Strain along [001] under uniaxial stress as a route to a target uniaxial stress in Fe2MoB4 (Immm)

The question is at which strain along [001] under uniaxial stress the uniaxial stress of Fe2MoB4 (Immm) reaches −8.13 GPa, within 0.70 GPa. Calculations with PBEsol in VASP 6.6.1 answer it. Calculations are available only at -1.5, -0.75, +0.75 and +1.5 %, so the answer must be chosen from these settings.

At −0.75 %, the starting point, the result is −3.83 GPa. It is known that more stretching needs more tensile stress. The present value is too high, so the search moves to −1.5 % and obtains −7.87 GPa. This meets the target of −8.13 GPa within the tolerance, and no further runs are needed.